## The strain along [010] under uniaxial stress needed for a chosen transverse strain in SO2 (Aea2)

Target: a transverse strain of −0.266 % for SO2 (Aea2), with a tolerance of 0.050 %. We vary the strain along [010] under uniaxial stress and calculate each case with HSE06+D3 in VASP. The settings we can actually compute are -2, -1, +1 and +2 %, and no others.

At +2 % the result is −0.483 %. The current value is too low, and a crystal that is stretched in one direction usually shrinks across it. So the next run uses +1 %. The result is −0.284 %. The result matches −0.266 % within the tolerance, which ends the search after two runs.